**Tuning of the density of ZrTi4V2N7 (R3m) by biaxial strain in the (0001) plane**

Sought is the biaxial strain in the (0001) plane at which ZrTi4V2N7 (R3m) has a density of 5.77 g/cm³, within 0.01 g/cm³. Calculations with PBE in the unnamed code are used. Only -1, 0, +1 and +2 % are supported as settings for new runs.

A first run is made at -1 %, giving 5.99 g/cm³. It is known that stretching a crystal usually lowers its density. With the current value too high, 0 % was therefore chosen next, and 5.91 g/cm³ was obtained. A straight line through the last two runs reaches the target at about +1.8 %. The nearest available setting is +2 %, which gives 5.77 g/cm³. Since the target is reached within the tolerance, the search is complete.